Required strain along [001] under uniaxial stress for a target density in WMo (Cmmm)

We need the strain along [001] under uniaxial stress that brings the density of WMo (Cmmm) to 14.60 g/cm³, within 0.01 g/cm³. Runs are made with EAM in LAMMPS 22 Jul 2025. The run grid is fixed at 0, +0.5, +1 and +1.5 %. Points between these settings cannot be run.

First run, at +0.5 %: 14.63 g/cm³.

The last result was too high. The next step follows because stretching a crystal usually lowers its density. It is +1 %, which gives 14.60 g/cm³.

The result is close enough to 14.60 g/cm³. The search ends here, after two runs.